# Finding the share of N replaced by P that gives AlN (zinc blende) a chosen mean nearest-neighbour distance

The mean nearest-neighbour distance of AlN (zinc blende) should come to 1.910 Å, within 0.020 Å. The question is which share of N replaced by P achieves this. Runs with PBE in SIESTA 5.4.2 are used to find out. The search is limited to 0, 25, 50, 75 and 100 %. Runs cannot be made at any other setting.

A first calculation at 75 % gives 2.151 Å. That is too high. The direction is not yet known. A second run goes at 25 %. It gives 2.011 Å. The target is still ahead in the same direction. The next setting is 0 %. It yields 1.909 Å. This lies within the tolerance. The search took three runs.

All runs are collected below. The order is the order of calculation.

| share replaced (%) | mean nearest-neighbour distance (Å) |
|---|---|
| 75 | 2.151 |
| 25 | 2.011 |
| 0 | 1.909 |